# Finding the pressure that gives HfAlPd2 (Heusler) the wanted shear modulus

The question for HfAlPd2 (Heusler) is at which pressure its shear modulus reaches 24 GPa, within 1 GPa. I am answering it with PET-OMAD-S calculations in UPET 0.3.1. For this question I am limited to the settings 0, 4, 8 and 16 GPa, and I cannot place runs between them.

At 4 GPa I get 28 GPa. This is too high. One run does not tell me which direction to go, so I made a second run at 8 GPa, which gives 32 GPa. The linear estimate from the last two runs is about 0.0 GPa. At 0 GPa, the nearest setting I can use, the result is 24 GPa. That is close enough to the target of 24 GPa, and the search ends here.